The aim is to find, among 11 films with (111) faces, a crystal whose electron affinity is 0.799 eV to within 0.100 eV. Candidates were calculated one after another using r2SCAN in VASP. Before these calculations, all structures were relaxed with PBEsol. The band gap of each candidate is known from earlier calculations and is listed in the table below.

| candidate | crystal structure | film | band gap (eV) |
|---|---|---|---|
| Ca2OsH6(111) | Fm-3m | 8.3 Å | 3.07 |
| Cu2O(111) | Pn-3m | 9.8 Å | 0.74 |
| CaICl(111) | – | 8 Å, I at the surface | 4.77 |
| Ag2O(111) | – | 11 Å, O at the surface | 0.61 |
| Ag8SeO3(111) | – | 11 Å, Se at the surface | 0.88 |
| C(111) | diamond | 8.2 Å, H-capped | 3.26 |
| Cs2TeI6(111) | Fm-3m | 20.1 Å | 1.57 |
| Na2O(111) | antifluorite | 19.2 Å | 2.10 |
| Sr3Cl2F4(111) | – | 10 Å, Cl at the surface | 5.97 |
| CaF2(111) | fluorite | 12.5 Å | 7.64 |
| Cs2SnI6(111) | Fm-3m | 20.0 Å | 0.45 |

Earlier results for films with (111) faces show that those with a larger band gap mostly have a smaller electron affinity. This tendency guides the choice of the next candidate.

1. The first candidate is Na2O(111), whose electron affinity comes out as 1.060 eV.
2. The next candidate is C(111), selected for its larger band gap of 3.26 eV, since the previous value was too high. Its result is 0.485 eV.
3. The last two results define a straight line. It reaches the target at a band gap of about 2.63 eV. Among those left, Ca2OsH6(111) is closest, at 3.07 eV, and gives 0.837 eV.

The result falls within the tolerance, so this crystal is the one that was looked for, and the search ends after three runs.